Goal: a work function of 5.279 eV, within 0.060 eV, among 10 films with (001) faces that contain boron. Candidates are run singly with PBEsol in GPAW. For each candidate, the mean nearest-neighbour distance is available from earlier calculations. The values are as follows.

| candidate | crystal structure | film | mean nearest-neighbour distance (Å) |
|---|---|---|---|
| NbCr2B3(001) | – | 9 Å, Nb at the surface | 1.953 |
| CoB(001) | Pnma | 3.9 Å | 1.861 |
| FeB(001) | Pnma | 4.0 Å | 1.866 |
| Ta3Nb2B5(001) | – | 8 Å, Nb at the surface | 2.059 |
| Ni3B2P(001) | – | 9 Å, P at the surface | 2.001 |
| ZrB12(001) | Fm-3m | 11.1 Å | 1.745 |
| Co4BP3(001) | – | 11 Å, B at the surface | 2.123 |
| AlNi3B2(001) | – | 9 Å, Al at the surface | 2.016 |
| Ta3W2B5(001) | – | 8 Å, W at the surface | 2.054 |
| YB12(001) | Fm-3m | 11.2 Å | 1.761 |

Earlier results for films with (001) faces that contain boron mostly pair a larger mean nearest-neighbour distance with a smaller work function. The next candidate is chosen on that basis.

1. Starting with NbCr2B3(001), the calculated work function is 3.818 eV.
2. ZrB12(001) follows, chosen for its smaller mean nearest-neighbour distance of 1.745 Å. Result: 5.273 eV.

The target is met by ZrB12(001): 5.273 eV.